At which biaxial strain in the (001) plane does the Fermi velocity of HfTiCN (P4/mmm) reach 7.25 ×10⁵ m/s, within 0.02 ×10⁵ m/s? AM05 calculations in Quantum ESPRESSO answer this. The geometries were relaxed with PBEsol prior to these calculations. The answer is limited to the computed settings, which are -2, -1, 0, +1 and +2 %.

At 0 %, the starting point, the result is 7.02 ×10⁵ m/s. This is too low, and one run does not show which way to go, so a second run is made at -1 %. It gives 7.14 ×10⁵ m/s.

By linear estimate from the last two runs, the target lies near -1.9 %. The run at -2 %, the closest setting available, gives 7.25 ×10⁵ m/s. This satisfies the tolerance. No more settings are tried.